To locate the share of Si replaced by Sn giving a density of 4.918 g/cm³ (within 0.040 g/cm³) for SiGe3 (Cm), a series of r2SCAN calculations was run in VASP 6.6.1. The grid of settings comprised 0, 33.3, 66.7 and 100 % only.

A first calculation was made at 66.7 % and gave 5.209 g/cm³.

Since the value was above the target and one run gave no indication of direction, a second calculation was performed at 100 %, yielding 5.428 g/cm³.

From the last two points, a linear estimate put the target at roughly 22 %. The closest setting, 33.3 %, was used next and gave 4.944 g/cm³.

The value was within the tolerance, and the search was complete after three runs.